Which of 11 crystals that contain silicon has a maximum zone-centre phonon frequency without LO shift of 759.10 cm⁻¹, to within 20.00 cm⁻¹? The maximum zone-centre phonon frequency without LO shift is calculated with r2SCAN in the unnamed code, one candidate at a time.

Each candidate's mean atomic mass is known beforehand. The values are as follows.

```
candidate,mean atomic mass (u)
LaPd2Si3 (P6/mmm),73
Ba2SiGeO6 (Fm-3m),47
Si5GeN8 (I-4),23
ScIrSi3 (I4mm),64
WSiC2 (P6_3mc),59
ZrSiO4 (P2),31
VSiC2 (P3m1),26
La2Si2O7 (P2_1/m),41
MgSiN2 (P3m1),20
Si6GeC5 (P31m),25
La2MgSiO6 (R-3),43
```

In earlier results for crystals that contain silicon, the maximum zone-centre phonon frequency without LO shift was mostly lower where the mean atomic mass was higher. This rule, limited to crystals that contain silicon, informs the selection. ScIrSi3 is calculated first and gives 459.11 cm⁻¹. Too low. The next candidate should have a lower mean atomic mass, so La2Si2O7 (41 u) is tried. It gives 1026.09 cm⁻¹. On a linear estimate the target needs a mean atomic mass of about 52 u. Among the remaining candidates, Ba2SiGeO6 is closest at 47 u. Its result is 680.81 cm⁻¹. A straight line through the two latest results meets the target at a mean atomic mass of about 46 u. La2MgSiO6 (43 u) is the nearest still untried, and it gives 771.98 cm⁻¹. This crystal is the one sought. The search is complete after four runs.